Which of these 14 crystals of four elements has a longitudinal speed of sound of 6.1 km/s, within 0.2 km/s? The longitudinal speed of sound is calculated with r2SCAN in VASP, one candidate at a time. The table below lists the volume per atom of each candidate, taken from earlier calculations.

| candidate | structure | volume per atom (Å³) |
|---|---|---|
| ScCdPS | R3m | 25.69 |
| NaLaBiI | P4/mmm | 35.87 |
| Ca2InAgSe4 | I-42m | 31.75 |
| AlGaInSb3 | P3m1 | 31.18 |
| Mg4AsBr3Cl2 | P-62m | 26.41 |
| TiPbBi2O6 | R3 | 14.94 |
| Rb2KAlF6 | Fm-3m | 16.18 |
| HgPb2TeS2 | P3m1 | 31.32 |
| Sr6BiPN2 | Fm-3m | 27.29 |
| YSc2InN4 | P2/m | 12.58 |
| BaCaHf2O6 | Pmm2 | 14.05 |
| Ga4Te2SeS3 | Cm | 26.76 |
| SrAlGeH | P3m1 | 19.42 |
| YSc2AlN4 | R-3m | 11.43 |

Among crystals of four elements, a larger volume per atom has mostly gone with a lower longitudinal speed of sound in earlier results. That is a useful guide for picking the next candidate.

1. The first crystal calculated is Rb2KAlF6. Its longitudinal speed of sound is 4.6 km/s.
2. Too low. Moving to a smaller volume per atom, the next choice is YSc2AlN4 (11.43 Å³), which yields 9.0 km/s.
3. Drawing a straight line through the two latest results, the target should lie near a volume per atom of 14.56 Å³. The closest remaining candidate is TiPbBi2O6 (14.94 Å³), which yields 3.4 km/s.
4. A linear estimate from the last two results points to a volume per atom of about 13.25 Å³. YSc2InN4, at 12.58 Å³, is the nearest of those left, and its result is 7.9 km/s.
5. From a straight line through the last two points, the target corresponds to a volume per atom of roughly 13.52 Å³. Among the remaining crystals, BaCaHf2O6 with 14.05 Å³ comes closest. It gives 6.1 km/s.

That matches 6.1 km/s within the tolerance, so this crystal is the one sought, found after five runs.